At which strain along [001] under uniaxial stress does the Fermi velocity of PtMo (Pmma) come to 4.51 ×10⁵ m/s, give or take 0.01 ×10⁵ m/s? We answer this with LAK runs in VASP. The available settings are limited to -1, -0.5, 0, +0.5 and +1 %, and the answer must be sought among these.

We started at 0 % and got 4.37 ×10⁵ m/s.

Too low so far. To see which direction helps, a second run at +1 %: 4.51 ×10⁵ m/s.

Close enough to 4.51 ×10⁵ m/s, so we're done.